At which strain along [1-100] under uniaxial stress does the volume per atom of Si2Sn3Pb3 (P3m1) equal 34.694 Å³, within 0.020 Å³? Calculations with PBE in VASP settle it. Only -1, 0, +1 and +2 % can be used. Other settings are not available for runs.

First run: at -1 %, the value is 34.525 Å³. So far the result is too low. Since stretching a crystal usually gives it more volume, the search moves to +1 %. That run gives 34.878 Å³. A linear estimate from the last two runs points to about 0.0 %. The closest setting that can be used is 0 %. The result there is 34.697 Å³. That is close enough to 34.694 Å³. No further runs are needed.

The following table gathers every run from the text. Each appears in the order it was made.

```
strain (%)  volume per atom (Å³)
-1                        34.525
1                         34.878
0                         34.697
```